### Search for a target band gap among crystals that contain arsenic

Calculations with HSEsol in VASP 6.6.1 are used to find which of 10 crystals that contain arsenic has a band gap of 2.4 eV to within 0.1 eV, treating one candidate at a time. Structural relaxation had been performed separately, with PBEsol, before the values reported here were computed. For all candidates, the mean atomic mass is available beforehand, as listed below.

| candidate | structure | mean atomic mass (u) |
|---|---|---|
| NaZnAs | P4/nmm | 54.43 |
| In6SbAs5 | P31m | 98.77 |
| Zn6As2PBr3 | P1 | 67.73 |
| MgAs2O6 | P4_2/mnm | 30.02 |
| InAs | Cmcm | 94.87 |
| AgAsPI | Pmm2 | 85.17 |
| Cd4AsPCl2 | Pm | 78.30 |
| Al3AsPN | P3m1 | 33.47 |
| Al3Ga2InAs3P3 | P1 | 54.41 |
| AlGaAsP | Pm | 50.65 |

Earlier results for crystals that contain arsenic show that those with a higher mean atomic mass mostly have a smaller band gap. This guides the choice of candidates.

1. The search starts with Al3Ga2InAs3P3, for which the calculation gives 1.9 eV.
2. Because the result lies below the target, the choice falls on a crystal with a lower mean atomic mass, namely Al3AsPN (33.47 u). The calculated value is 0.0 eV.
3. With Al3AsPN, the search moved away from the target rather than toward it, in contradiction to the rule of thumb. Evidently more than the mean atomic mass is involved. The search is carried on from here. Since the value falls short of the target, the next candidate should have a lower mean atomic mass. The calculation for MgAs2O6, whose mean atomic mass is 30.02 u, gives 2.4 eV.

The calculation for MgAs2O6 gives 2.4 eV, which meets the target of 2.4 eV. In total, three runs were required.